The question is at which biaxial strain in the (100) plane the volume per atom of Si2Ge2SnC (Imm2) equals 20.4 Å³, to within 0.1 Å³. It is answered by PBE calculations carried out in GPAW. Runs are available only at the following settings: 0, +1.2, +2.4 and +3.6 %.

Run 1, at +1.2 %: 20.0 Å³.

As stretching a crystal usually gives it more volume, a value that is too low indicates on which side to continue. The next run uses +2.4 % and yields 20.4 Å³.

This is within the tolerance, and the search ends.